Density of states near the Fermi level of AuSn (NiAs type) as a function of thickness of a film with (10-10) faces

Calculations with r2SCAN in GPAW are used to identify the thickness of a film with (10-10) faces that brings the density of states near the Fermi level of AuSn (NiAs type) to 0.498 states/eV per atom, within 0.010 states/eV per atom. The calculations rest on crystal structures obtained beforehand by relaxation with PBE. Only the settings 3.8, 7.6, 11.5 and 15.3 Å are accessible to calculation.

The first run, at 15.3 Å, gives 0.415 states/eV per atom.

A result below the target at the outermost setting leaves only one direction open for the search. The calculation proceeds to 11.5 Å, which gives 0.502 states/eV per atom.

This value lies within the tolerance, and the search concludes.